The question is at which biaxial strain in the (100) plane the volume per atom of Zn3Pt3SnSb (Pmm2) reaches 17.415 Å³, within 0.010 Å³. I answered it with PBE calculations in VASP. Calculations can only be done at -0.75, 0, +0.75 and +1.5 %.

At 0 %, the first calculation gives 17.439 Å³.

So far the value is too high. The next setting follows from the fact that stretching a crystal usually gives it more volume, which points to −0.75 %. Its result is 17.370 Å³.

Settings −0.75 % and 0 % are neighbours, and their results enclose 17.415 Å³. Neither is close enough. The nearest result is 17.439 Å³, from 0 %. Drawing a straight line between the two, the target would be reached near −0.26 %.